Search over biaxial strain in the (001) plane for a set minimum direct gap of ZnTe (zinc blende)

The minimum direct gap of ZnTe (zinc blende) should come to 1.081 eV (tolerance 0.020 eV). The biaxial strain in the (001) plane is varied, and each setting is calculated with PBE in GPAW 26.7.0. We can set up runs at -1.2, 0, +1.2 and +2.4 % and at no other setting.

First run at +1.2 %: 1.014 eV.

With the value below target, the next run goes to 0 % to see the trend. It gives 1.124 eV. Result: no setting found. The target, 1.081 eV, lies between what 0 % and +1.2 % give. These two are neighbours and both fall outside the tolerance. Of the two, 0 % is closer, at 1.124 eV. A linear estimate places the target near +0.5 %.